The task is to pick, from 11 crystals of the NiAs type, a crystal whose density is 7.714 g/cm³, give or take 0.300 g/cm³. Each candidate is calculated in turn with MACE-MPA-0, using MACE. The following table gives the mean atomic mass of each candidate. These values are known before the search begins.

```
candidate,mean atomic mass (u)
MnBi,131.96
TaN,97.48
PtPb,201.14
ZrS,61.64
TaP,105.96
MoAs,85.44
GdAs,116.09
PbO,111.60
NbPt,143.99
PtBi,202.03
TaAs,127.94
```

Earlier calculations on crystals of the NiAs type show a trend that guides our choice: crystals of this kind with a higher mean atomic mass mostly have a higher density.

1. First we take TaAs, for which the density is 12.316 g/cm³.
2. Since the value exceeds the target, the next candidate should have a lower mean atomic mass. The calculation for MoAs, whose mean atomic mass is 85.44 u, gives 8.874 g/cm³.
3. Joining the last two results with a straight line points to a mean atomic mass near 71.12 u. We choose ZrS, whose mean atomic mass of 61.64 u is closest, and get 5.778 g/cm³.

The search has now run its course without finding the crystal it was looking for. Based on the results and the rule we followed, the mean atomic mass of that crystal should lie between 61.64 u and 85.44 u. The remaining candidates all lie outside this range. For reference, the closest result was that of MoAs, at 8.874 g/cm³.